We search 17 crystals that contain arsenic for one with a Young's modulus of 127 GPa, within 8 GPa, and calculate each candidate in turn with PET-OMat-S in UPET. For each candidate, we already know the volume per atom from previous calculations. The table collects these values.

```
candidate        structure  volume per atom (Å³)
AlGa5SbAs5            P3m1                  24.8
Al5Ga4In3As12           P1                  25.0
Al8As5P3                Pm                  22.5
ZnSnAsP               Pmm2                  24.7
InAs           zinc blende                  29.7
Al5In2Sb2As5           R3m                  27.0
Nb3AsP2               Fdd2                  16.7
CrNiAs2              P-3m1                  15.0
Mg3Hg3As2P             P-6                  21.8
Al8GaInAs10             Cm                  24.1
GaBAsN                 R3m                  13.1
Cd2BiAsS6            P-31m                  26.0
Be2GeSnAs4             I-4                  21.6
Ga5InAs5P               Cm                  24.2
In6AsP5               Pmm2                  27.0
Mn4Sb3As             P-6m2                  19.1
Cs4Sb3As3               Cm                  46.8
```

Earlier results for crystals that contain arsenic suggest a rule of thumb. If the volume per atom is larger, the Young's modulus is mostly lower, and this steers the search.

We start with ZnSnAsP, which gives 86 GPa. We need a higher result, so we take Mn4Sb3As, with a smaller volume per atom of 19.1 Å³. The calculation gives 94 GPa. The result is too low. Next comes CrNiAs2, whose volume per atom is smaller at 15.0 Å³, and it yields 129 GPa. This crystal matches the target of 127 GPa, and the search ends.